Candidates from crystals with the bcc structure with a required elastic constant C44

Which of 10 crystals with the bcc structure has an elastic constant C44 of 33.69 GPa, within 4.00 GPa? To find out, we calculate the elastic constant C44 of one candidate after another with PBE in GPAW. The table below gives the mean nearest-neighbour distance of the candidates, as obtained in earlier calculations.

| candidate | mean nearest-neighbour distance (Å) |
|---|---|
| Co | 2.4373 |
| Pd | 2.7167 |
| Cr | 2.4671 |
| Mg | 3.0939 |
| Ba | 4.3528 |
| Tl | 3.4279 |
| Sc | 3.1811 |
| Li | 2.9776 |
| Rb | 4.9023 |
| V | 2.6013 |

Since earlier results for crystals with the bcc structure show that a larger mean nearest-neighbour distance mostly goes with a lower elastic constant C44, the mean nearest-neighbour distance serves as a guide in this search.

The search begins with Rb. Its calculated elastic constant C44 is 2.05 GPa.

This is too low, so a crystal with a smaller mean nearest-neighbour distance is next: Ba, whose mean nearest-neighbour distance is 4.3528 Å. It gives 10.42 GPa.

Following a straight line through the last two results, the target should lie near a mean nearest-neighbour distance of 2.8251 Å. The closest remaining candidate, Pd at 2.7167 Å, gives 94.50 GPa.

This is too high, so a crystal with a larger mean nearest-neighbour distance is next: Tl, whose mean nearest-neighbour distance is 3.4279 Å. It gives 9.84 GPa.

From a linear estimate through the last two results, the target lies near a mean nearest-neighbour distance of 3.2275 Å. The closest remaining candidate is Sc, at 3.1811 Å, which gives 32.01 GPa.

This crystal is the one sought, and the search ends with five runs in total.